The target is a basal-plane phonon-limited resistivity at 300 K of 70.2 μΩ cm, within 1.0 μΩ cm. The candidates are 12 crystals of two elements. Each is calculated in turn with r2SCAN in the unnamed code. The Drude plasma energy of every candidate is known from earlier calculations. It is shown below.

\begin{tabular}{lr}
\hline
candidate & Drude plasma energy (eV) \\
\hline
V2W (I4/mmm) & 7.04 \\
TaB2 (P6/mmm) & 9.35 \\
PtRu2 (P-62m) & 5.66 \\
IrRu (P4/mmm) & 10.12 \\
Rh5Mo (P-62m) & 5.29 \\
ZrH2 (I4/mmm) & 3.71 \\
Al2Cu (I4/mcm) & 8.64 \\
Ti3Mo2 (R-3m) & 3.96 \\
LiMg (P4/mmm) & 7.27 \\
AlCu3 (I4/mmm) & 8.64 \\
Ti2Ag (I4/mmm) & 3.96 \\
Ag2O (CdI2 type) & 4.57 \\
\hline
\end{tabular}

For crystals of two elements, Drude plasma energies and basal-plane phonon-limited resistivities at 300 K mostly move in opposite directions in earlier results. So a higher Drude plasma energy points to a lower basal-plane phonon-limited resistivity at 300 K. The choice follows this rule.

We start with TaB2. The result is 11.7 μΩ cm.

The value falls short of the target. We pick a lower Drude plasma energy. Ti3Mo2 has 3.96 eV and yields 70.1 μΩ cm.

That is the crystal we wanted. The search took two runs.